**Search over strain along a shortest lattice vector under uniaxial stress for a wanted mean nearest-neighbour distance in TaSeS (single layer)**

At which strain along a shortest lattice vector under uniaxial stress does the mean nearest-neighbour distance of TaSeS (single layer) reach 2.502 Å, within 0.001 Å? Answered by r2SCAN calculations in VASP. Runs are possible only at 0, +1, +2 and +3 %.

Beginning at 0 %: 2.515 Å. With the first run at an end of the range and its value too high, only one direction is left. Running +1 % gives 2.511 Å. A straight line through the last two runs reaches the target near +3.3 %. The nearest available setting is +3 %, which gives 2.502 Å. This lies within tolerance. No further runs are needed.